# Matching a target density within a set of crystals that contain indium

The question is which of 12 crystals that contain indium reaches a density of 6.714 g/cm³ within 0.300 g/cm³. Calculations with PBEsol in VASP address one candidate at a time. Known mean atomic mass for all candidates:

| candidate | mean atomic mass (u) |
|---|---|
| Al4InN5 (Immm) | 29.28 |
| Ca2VInO6 (P4/mmm) | 34.19 |
| Al2InN3 (I-4m2) | 35.13 |
| In3Au2Pd (Cmmm) | 140.80 |
| GaIn2SbP2 (Imm2) | 80.51 |
| In2Te (CdI2 type) | 119.08 |
| Sc2Al3InN6 (P-3m1) | 30.81 |
| InAuPd (half-Heusler) | 139.40 |
| YGa2InO6 (P-3m1) | 43.92 |
| LiMgInNi (F-43m) | 51.19 |
| Ga2In2AsP3 (Pmm2) | 67.12 |
| In5AgAu6 (P3m1) | 155.32 |

Among crystals that contain indium, a higher mean atomic mass mostly goes with a higher density, according to earlier results. The search uses this.

The first candidate is Al4InN5, with a density of 5.268 g/cm³. Below target. LiMgInNi, whose mean atomic mass is higher at 51.19 u, gives 5.539 g/cm³. By a linear estimate from the last two results, the target lies at about 146.19 u in mean atomic mass. Next is In3Au2Pd (140.80 u): 11.111 g/cm³. From a straight line through the last two points, the target corresponds to a mean atomic mass of about 70.09 u. Ga2In2AsP3, at 67.12 u, comes nearest among those left and yields 4.787 g/cm³. The last two results, joined by a straight line, place the target near a mean atomic mass of 89.57 u. GaIn2SbP2, with 80.51 u, is closest of those left. Result: 5.096 g/cm³. The value is too low. In2Te, with a higher mean atomic mass of 119.08 u, comes next and gives 6.658 g/cm³. This crystal satisfies the search for 6.714 g/cm³. Total: six runs.